The task is to find, among 11 films that contain magnesium, one with an electron affinity of 5.478 eV within 0.090 eV. Candidates are calculated one after another using LDA in CP2K 2026.2. The geometries come from an earlier relaxation with PBEsol. The table below lists the band gap of every candidate, taken from earlier calculations.

| candidate | crystal structure | film | band gap (eV) |
|---|---|---|---|
| MgZn3O4(010) | Cm | 4.9 Å | 1.8 |
| MgCd2AsP(11-20) | P3m1 | 4.2 Å | 0.9 |
| MgSiO3(100) | C2/m | 20.7 Å | 3.0 |
| MgTe(11-20) | wurtzite | 6.8 Å | 2.6 |
| Mg4AlSb(11-20) | R-3m | 4.7 Å | 0.4 |
| La2MgTiO6(010) | P2_1/c | 8.4 Å | 3.0 |
| Mg2ZnO3(010) | Immm | 8.5 Å | 2.4 |
| MgPbO3(11-20) | R3c | 8.1 Å | 0.7 |
| MgGeO3(100) | C2/m | 21.3 Å | 1.9 |
| MgSiP2(110) | I-42d | 12.2 Å | 1.1 |
| Mg2SiSnN4(100) | I-4 | 11.8 Å | 0.2 |

Previous work on films that contain magnesium shows that a larger band gap mostly comes with a smaller electron affinity, which gives us a sensible order in which to try the candidates.

We start with Mg2ZnO3(010). Its electron affinity is calculated to be 2.922 eV. The result is below the target, so we move to a crystal with a smaller band gap. We choose Mg2SiSnN4(100) (0.2 eV), which gives 5.435 eV. That matches the target of 5.478 eV within the tolerance, and the search is complete after two runs.